The task is to identify which of 12 crystals that contain copper has a shear modulus of 57.47 GPa within 2.00 GPa. Candidates are calculated one after another with MACE-MPA-0, using MACE 0.3.16. The volume per atom of each candidate, known from earlier calculations, is listed in the following table.

```
candidate    structure  volume per atom (Å³)
CeZnCu            Imm2                  19.8
CoCu3             Cmcm                  11.8
InCuAu2Sn4        P2/m                  24.4
Mg2Cu3O5           R3m                  11.9
MgCuO2              Cm                  12.0
GaCuSiSnO6          R3                  10.6
Zn2CdCu2O5         R3m                  13.0
Al2CoCu           P2/m                  12.9
ScCu         CsCl type                  17.3
AlCuSi2O6         C2/c                  14.4
ScAlCu2O4         C2/m                  11.7
Co2NiCu3Ir2         P1                  12.4
```

Candidates were chosen with reference to earlier results for crystals that contain copper, which show that a larger volume per atom mostly goes with a lower shear modulus.

For Co2NiCu3Ir2, the first candidate, the shear modulus is calculated to be 78.78 GPa. A crystal with a larger volume per atom is required because the result lies above the target. ScCu, with a volume per atom of 17.3 Å³, is calculated next and gives 42.26 GPa. Based on a straight line through the last two values, the target lies at a volume per atom of approximately 15.3 Å³. The closest candidate not yet calculated is AlCuSi2O6, at 14.4 Å³, and its result is 27.06 GPa. The result for AlCuSi2O6 moved away from the target, contrary to the rule of thumb, so the volume per atom alone does not determine the outcome. The search is continued. Since the value is too low, the search moves to a smaller volume per atom. For Al2CoCu, with 12.9 Å³, 57.95 GPa is obtained. As this value lies within the tolerance of the target, the search among the crystals was concluded with this candidate.